Finding the biaxial strain in the (10-10) plane for a target mean nearest-neighbour distance in YScGa2O6 (P-3m1)

The workflow varies the biaxial strain in the (10-10) plane for YScGa2O6 (P-3m1). It stops when the calculated mean nearest-neighbour distance is within 0.0030 Å of 1.9484 Å. All runs use PBEsol in VASP. Runs are possible only at the following settings: -3, -1.5, 0, +1.5 and +3 %.

Run one uses 0 %. It yields 1.9810 Å. The current value is too high. It is known that stretching a crystal usually moves its atoms apart. The search therefore moves to -1.5 %, which gives 1.9638 Å. A straight line through the last two runs reaches the target at about -2.8 %. The nearest available setting is -3 %. The run at -3 % gives 1.9475 Å. The result is close enough to the target. The search finishes after three runs.

All runs from this workflow are collected in the following table. They appear in the order of execution.

| strain (%) | mean nearest-neighbour distance (Å) |
|---|---|
| 0 | 1.9810 |
| -1.5 | 1.9638 |
| -3 | 1.9475 |